Si5Ge4Sn3C4 (P3m1): determination of the pressure required for a specified volume per atom

This memo sets out a search for the pressure giving Si5Ge4Sn3C4 (P3m1) a volume per atom of 17.0 Å³ within 0.1 Å³, using PET-OMAD-S calculations in UPET 0.3.1. Runs are limited to 0, 2.5, 5, 7.5 and 10 GPa, and no intermediate settings are available.

The first run, at 0 GPa, gives 17.4 Å³.

Because pressure lowers the volume per atom, a value that is too high points towards 2.5 GPa. That setting is run next and yields 17.0 Å³. The value falls within tolerance, which concludes the search after two runs.